Target density for RuOsAs4 (P2/m): a search over strain along [001] under uniaxial stress

The aim of this search is to find the strain along [001] under uniaxial stress at which the density of RuOsAs4 (P2/m) reaches 9.51 g/cm³, within 0.01 g/cm³. Each setting is checked by a calculation with PBE in GPAW. The available settings are -1.5, -0.75, 0, +0.75 and +1.5 %, and runs at any other setting are not possible.

A first calculation at 0 % yields 9.47 g/cm³.
The latest result is too low. The next setting is taken from the side indicated by the fact that stretching a crystal usually lowers its density, so the search proceeds to -1.5 %, where the value is 9.56 g/cm³.
From the last two points, a linear estimate places the target at roughly -0.67 %. The run at -0.75 %, the closest setting on offer, returns 9.51 g/cm³.
The result is within the tolerance, so the workflow accepts it and stops the search.